Search for the share of Hf replaced by Ti at which HfSe2 (Pca2_1) reaches a set mean nearest-neighbour distance

Using VASP with HSE06, I determine at which share of Hf replaced by Ti the mean nearest-neighbour distance of HfSe2 (Pca2_1) is 2.5539 Å, to within 0.0070 Å. The set of settings I can compute is fixed to 0, 25, 50, 75 and 100 %, and no other setting can be checked.

Run 1 is at 25 %. It gives 2.5954 Å. With the value above the target and only one run done, I probe at 0 %. The result is 2.6333 Å. Drawing a straight line through the last two runs puts the target at roughly 52 %. I take 50 %, the nearest available, and get 2.5542 Å. This is within the tolerance, so I stop here.